Using PBE in GPAW, I searched for the thickness of a hydrogen-capped film with (0001) faces at which the calculated electron affinity of Si (P6_3/mmc) equals 3.81 eV to within 0.01 eV. Calculations can be carried out only at the following settings: 6.4, 9.5, 12.7 and 15.9 Å.

I began at 15.9 Å and obtained 3.85 eV. Starting from an extreme setting gave a value that was too high. With every remaining setting on one side, 9.5 Å was tried next, and the result was 3.74 eV.

Since the results at 9.5 Å and 15.9 Å bracket the target, I chose 12.7 Å, which lies between them. It gave 3.81 eV. The result agrees with the target within the tolerance, and the search was complete after three runs.